There are 12 crystals of space group I4/mcm to choose from, and the target is a formation energy of −0.74 eV/atom, within 0.10 eV/atom. Each candidate gets its own PBEsol calculation in Quantum ESPRESSO. The table below lists the mean nearest-neighbour distance of each candidate, taken from earlier calculations.

```
candidate  mean nearest-neighbour distance (Å)
CaMoO3                                   2.069
SrZrO3                                   2.185
In2Cu                                    2.745
SrTiO3                                   2.085
InTe                                     2.998
K4PbTe3                                  3.247
NaGaTe2                                  2.832
BaPbO3                                   2.284
SrNbO3                                   2.146
SrHfO3                                   2.174
RuPbO3                                   2.094
RbPb2I5                                  3.243
```

Earlier results for crystals of space group I4/mcm show that those with a larger mean nearest-neighbour distance mostly have a higher formation energy as well, which helps guide the choice.

1. A calculation for SrZrO3 opens the search and yields −3.39 eV/atom.
2. Below the target, then. Next in line is RbPb2I5, chosen for its larger mean nearest-neighbour distance of 3.243 Å, and it gives −1.04 eV/atom.
3. To bring the value up, a crystal with a larger mean nearest-neighbour distance is chosen: K4PbTe3, at 3.247 Å. It gives −0.76 eV/atom.

This is the crystal the search was looking for, found after three runs.